**Finding the shear strain between [100] and [001] at which ScAlN2 (P4/mmm) reaches a target band gap**

The band gap of ScAlN2 (P4/mmm) depends on the shear strain between [100] and [001]. Using PBEsol in the unnamed code, we search for the setting that brings it to 0.50 eV, within 0.01 eV. The setup permits calculations at 0, +1.5, +3 and +4.5 %, and no other values can be chosen.

A first calculation is made at 0 %. The result is 0.60 eV. An initial value above the target, obtained at the limit of the range, left settings on only one side to try. Next was +1.5 %: 0.56 eV. The result approached the target but did not reach it. The next run, at +3 %, gives 0.50 eV. With this value the target of 0.50 eV is met within the tolerance, and the search is finished.